Selection of a crystal with a target elastic constant C11 from crystals that contain strontium

From a set of 12 crystals that contain strontium, a crystal with an elastic constant C11 of 144.77 GPa, allowing a deviation of 10.00 GPa, is to be found. Each candidate is calculated individually in the unnamed plane-wave code at the r2SCAN level. The formation energy of each candidate, known from earlier calculations, is listed below.

```
candidate,formation energy (eV/atom)
SrCaO2 (P4/mmm),-3.05
SrGe2PbO6 (P4/mmm),-1.96
BaSrSbCl (P4/mmm),-1.86
SrMnTeO6 (P312),-2.05
Sr2ZrPbO6 (Fm-3m),-2.69
BaSrGe2O6 (P4/mmm),-2.37
SrNiCl6 (R-3m),-1.37
Sr2AgSbO6 (I4/m),-1.91
SrVNiAs2 (I-4m2),-0.85
Sr2HfGeO6 (Fm-3m),-3.08
SrNiBr6 (R-3m),-1.16
SrCaSn2O6 (P4/mmm),-2.39
```

Among crystals that contain strontium, earlier results show that the elastic constant C11 is mostly lower where the formation energy is higher. The candidates are chosen with this in mind.

The first candidate is SrGe2PbO6, for which an elastic constant C11 of 316.34 GPa is obtained. This result is above the target, so a crystal with a higher formation energy is taken next: SrVNiAs2, whose formation energy is -0.85 eV/atom. It gives 139.27 GPa. The search ends here, since this crystal reaches the target of 144.77 GPa within the tolerance after two runs.